Among 15 crystals of space group P-3m1, we look for one with a maximum zone-centre phonon frequency without LO shift of 532.5 cm⁻¹ within 20.0 cm⁻¹, calculating the maximum zone-centre phonon frequency without LO shift with SevenNet-l3i5 in SevenNet for one candidate at a time. For each candidate, the bulk modulus is already known from earlier calculations:

| candidate | bulk modulus (GPa) |
|---|---|
| ZnCd2F6 | 94.4 |
| Sc2AlN3 | 204.1 |
| Ni5CuSn6 | 108.2 |
| CdGe2Te3 | 45.9 |
| Al2Mo4CN | 178.0 |
| AlGa3Cu4O8 | 157.7 |
| Ba2SrTi3O9 | 163.3 |
| Hf8Al4CN3 | 144.3 |
| Ti3V3Al2C4 | 149.7 |
| Cr3NiBi4 | 59.8 |
| Co3Ni2Ru | 236.9 |
| ZrVN2 | 304.2 |
| Sr3ZrTi2O9 | 158.4 |
| Rb2ZnPtCl6 | 16.6 |
| Fe3Co2Ni | 85.1 |

For crystals of space group P-3m1, earlier results link a higher bulk modulus to a mostly higher maximum zone-centre phonon frequency without LO shift, and the search relies on this link. For the first candidate, Ba2SrTi3O9, the calculation yields 732.8 cm⁻¹. To bring the result down, we take a crystal with a lower bulk modulus, namely ZnCd2F6 at 94.4 GPa. Its result is 366.6 cm⁻¹. A straight line through the last two results crosses the target at a bulk modulus near 125.6 GPa. We therefore calculate Ni5CuSn6, whose bulk modulus of 108.2 GPa is closest, and get 256.7 cm⁻¹. The result for Ni5CuSn6 goes against the rule of thumb and away from the target, showing that the bulk modulus does not settle the question alone. We continue with Sr3ZrTi2O9, whose bulk modulus is higher at 158.4 GPa, because the last result is too low. This yields 823.7 cm⁻¹. A straight line through the last two results puts the target at a bulk modulus of about 132.6 GPa. Of the remaining candidates, Hf8Al4CN3 comes closest, with 144.3 GPa, and gives 532.3 cm⁻¹. The value lies within the tolerance, so this is the crystal in question and no further candidates need checking.